The pressure at which the minimum direct gap of MoSeS (P-6m2) equals 0.91 eV, to within 0.01 eV, is found by calculations in VASP with MS2. The structures used here are those relaxed with PBE+D3(BJ). Runs can be carried out at 0, 1, 2 and 3 GPa and at no other setting.

Starting at 0 GPa gives 0.87 eV.

The first run, made at the end of the available range, gave too low a value. This leaves the settings on one side only. Of these, 1 GPa is next, and it yields 0.91 eV.

The tolerance is met, so no further run is needed.